Which of 12 films that contain indium has an ionisation energy of 5.4 eV, to within 0.1 eV? To answer this, the ionisation energy is calculated candidate by candidate with RPBE, using GPAW. Before these calculations, the crystal structures had been relaxed with PBEsol.

The following table lists the band gap of each candidate, as known from earlier calculations.

```
candidate	crystal structure	film	band gap (eV)
GaInSbP(11-20)	R3m	8.4 Å	0.94
InAs(10-10)	wurtzite	7.4 Å	1.00
Ga3InO6(100)	–	12 Å, In at the surface	2.23
GaIn2P3(100)	Imm2	8.1 Å	1.40
ScGaIn2N4(11-20)	–	7 Å, Ga at the surface	1.46
ScInN2(11-20)	–	7 Å, Sc at the surface	1.43
InAlN2(110)	P4/mmm	8.8 Å	0.56
ScAlIn2N4(11-20)	–	7 Å, Al at the surface	1.50
Al3InO6(100)	–	12 Å, In at the surface	3.23
In2SbP(11-20)	P3m1	6.6 Å	0.75
AlInAsP(010)	Cc	12.2 Å	1.29
YScIn2N4(11-20)	–	7 Å, Y at the surface	1.26
```

For films that contain indium, earlier results indicate that a larger band gap mostly comes with a higher ionisation energy, so the next candidate is picked accordingly. As the first candidate we take AlInAsP(010). Its ionisation energy comes out at 5.1 eV. Since the result lies below the target, we turn to a crystal with a larger band gap, namely ScAlIn2N4(11-20) at 1.50 eV. It gives 5.4 eV. With this value inside the tolerance, the crystal sought has been found, and the search ends after two runs.